The question is which pressure gives Au2Bi (P6_3/mmc) a density of 15.22 g/cm³, with a tolerance of 0.01 g/cm³. PBE+D3 calculations in CP2K settle it. The choice is limited to 0, 0.5, 1 and 1.5 GPa, since calculations are possible at these settings and at no others.

A first run at 0.5 GPa yields 15.30 g/cm³. It is known that pressure raises the density. Because the current value is too high, the next run used 0 GPa and obtained 15.22 g/cm³. This is within the tolerance. The search is complete after two runs.